The question here is at which strain along [100] under uniaxial stress the minimum direct gap of BeO (P4_2/mnm) reaches 7.148 eV, within 0.010 eV. We answer it with PBEsol calculations in GPAW. The geometries were taken from an earlier relaxation with r2SCAN. Only the settings 0, +1.5, +3 and +4.5 % were available for the runs.

At 0 %, the starting point, the result is 7.210 eV.

The starting setting was at one end of the range, and the value it produced is too high. This leaves only settings on one side to try. We therefore continue with +1.5 %, which yields 7.151 eV. Since this matches the target of 7.148 eV within the tolerance, no further runs are needed.